# Which of the crystals that contain boron reaches a given maximum zone-centre phonon frequency without LO shift

Using PET-OMat-S in UPET, we work through 11 crystals that contain boron, one at a time, in search of a maximum zone-centre phonon frequency without LO shift of 622.28 cm⁻¹ within 10.00 cm⁻¹. Previous calculations already determine the mean nearest-neighbour distance for every candidate, which the table summarises.

| candidate | structure | mean nearest-neighbour distance (Å) |
|---|---|---|
| GaB2As3 | Imm2 | 2.15 |
| Ga3Pt3BC | Amm2 | 2.20 |
| MgGeB2C | Pmn2_1 | 1.94 |
| CoNiB2 | Pmc2_1 | 1.96 |
| Pt2B | Pnnm | 2.16 |
| FeCo2NiB4 | Amm2 | 1.96 |
| HfTiB2 | P4/mmm | 2.34 |
| Mn3CoB4 | Pm | 1.98 |
| Al2WB2 | Imm2 | 2.04 |
| CoNiB | Ima2 | 2.12 |
| La3AlB | Pm-3m | 2.86 |

Among crystals that contain boron, a larger mean nearest-neighbour distance mostly goes with a lower maximum zone-centre phonon frequency without LO shift, according to earlier results. The search uses this to pick the next candidate.

We begin with MgGeB2C, which gives 1144.93 cm⁻¹. The value exceeds the target, so we move to La3AlB, whose mean nearest-neighbour distance of 2.86 Å is larger. It gives 179.58 cm⁻¹. A straight line through the last two results crosses the target at a mean nearest-neighbour distance near 2.44 Å. We therefore calculate HfTiB2, whose mean nearest-neighbour distance of 2.34 Å is closest, and get 612.95 cm⁻¹. With this value within the tolerance, the search has found its crystal after three runs.